At which share of W replaced by Ta does the lattice parameter b of HfW3O8 (C2/m) come to 5.7054 Å, within 0.0200 Å? This is determined with PBEsol in VASP 6.6.1. Calculations are available for 0, 33.3, 66.7 and 100 % only.

A first run at 66.7 % gives 5.8853 Å. This is too high, and the direction of the required change is not known from one run, so a second run is made at 100 %. It gives 5.9725 Å. A step in the wrong direction was made, and the search therefore continues at 33.3 %, on the other side, giving 5.7141 Å. With this, the tolerance is satisfied. In total, three runs were made.